Among 11 crystals that contain antimony, the search looks for one with a volume per atom of 13.634 Å³, within 0.800 Å³. Each candidate is calculated separately with PET-OMat-S in UPET 0.3.1. The table below gives the known mean atomic mass for every candidate.

| candidate | structure | mean atomic mass (u) |
|---|---|---|
| GaIn4Sb2P3 | Imm2 | 86.5 |
| BiSb3Te4Se2 | Cm | 124.3 |
| AuSbO2 | R-3m | 87.7 |
| Mn3In2Co6Sb | P-3m1 | 72.5 |
| Ga3In4Sb7 | R3m | 108.6 |
| BiSbO4 | C2/c | 65.8 |
| AlGa2In3Sb6 | P31m | 103.5 |
| AlB2Sb3 | I-4m2 | 69.0 |
| Ga6InSb4As3 | R3m | 88.9 |
| Ga3BSb4 | R3m | 88.4 |
| In8Sb3As4N | P3m1 | 99.8 |

The choice of candidate follows a trend from earlier results for crystals that contain antimony: where the mean atomic mass is higher, the volume per atom is mostly larger as well.

For GaIn4Sb2P3, the first candidate, the result is 28.985 Å³.

The result is too high, so the next candidate has a lower mean atomic mass: BiSbO4, with 65.8 u. It gives 13.810 Å³.

With this value inside the tolerance, the crystal is the one sought, and the workflow finishes after two runs.